## Screening crystals of space group P3m1 that contain nitrogen for a chosen shear modulus

We search 10 crystals of space group P3m1 that contain nitrogen for a shear modulus of 51.7 GPa, within 3.0 GPa, calculating one candidate after another with MACE-MPA-0 in MACE. For each candidate, the formation energy is already known from earlier calculations, as listed here.

| candidate | formation energy (eV/atom) |
|---|---|
| Hf3Al2MoN2 | -0.86 |
| VWCN | -0.36 |
| InBPN | -0.10 |
| Zr3Al2MoN2 | -0.84 |
| Hf2NbC2N | -1.14 |
| WMoN2 | -0.19 |
| MgSnN2 | -0.30 |
| Ti3Al2MoN2 | -0.99 |
| B2PN | -0.29 |
| Ti2Mo2CN3 | -0.76 |

Among crystals of space group P3m1 that contain nitrogen, a higher formation energy has mostly gone with a lower shear modulus in earlier results. That guides which candidate we try.

The first calculation, for Ti2Mo2CN3, gives a shear modulus of 127.8 GPa. Since that is too high, we choose InBPN, with a higher formation energy of -0.10 eV/atom, and obtain 38.6 GPa. From the last two results, a straight line gives a formation energy of about -0.20 eV/atom. Closest among the rest is WMoN2 at -0.19 eV/atom, which gives 52.0 GPa. That is close enough to 51.7 GPa. This crystal is the answer, and the search took three runs.